Calculations with rev-vdW-DF2 in CP2K 2026.2 are made for one candidate at a time to find which of 10 crystals of space group P4/mmm has a mean nearest-neighbour distance of 3.481 Å to within 0.050 Å.

The known mean atomic mass of each candidate is listed below.

| candidate | mean atomic mass (u) |
|---|---|
| Ti2CuRu | 65.1 |
| NaBi | 116.0 |
| TiNbCN | 41.7 |
| K3BaSe2Br | 70.4 |
| RbLiI2 | 86.6 |
| NbAl6W | 54.8 |
| TiMoN2 | 43.0 |
| KNaNb2O6 | 34.4 |
| ZrTiC2 | 40.8 |
| MgSnSeS | 63.5 |

Guiding rule, from earlier results for crystals of space group P4/mmm: the mean atomic mass and the mean nearest-neighbour distance mostly rise together, so a higher mean atomic mass points to a larger mean nearest-neighbour distance.

Starting with Ti2CuRu, the calculated mean nearest-neighbour distance is 2.652 Å.

Since the result is below target, NaBi is chosen for its higher mean atomic mass of 116.0 u. It gives 3.456 Å.

That matches the target of 3.481 Å, so this crystal is the one sought. The search is complete after two runs.